The exercise asked at which share of Na replaced by Li the lattice parameter a of Na (bcc) reached 3.94 Å, within 0.04 Å. Calculations with WC in SIESTA 5.4.2 were used to answer it. Calculations were limited to the settings 0, 37.5, 87.5 and 100 %.

A first run was made at 100 %. It gave 3.44 Å. With the first run at the end of the available range and its result too low, every remaining candidate lay on one side. We took 87.5 % next and obtained 3.55 Å. Drawing a straight line through the last two results, we estimated the target at about 43 %. We ran at 37.5 %, the nearest available setting, and obtained 3.94 Å. This was within the tolerance of the target, and the search ended after three runs.

The table below lists every run described above, in the order in which it was carried out.

| share replaced (%) | a (Å) |
|---|---|
| 100 | 3.44 |
| 87.5 | 3.55 |
| 37.5 | 3.94 |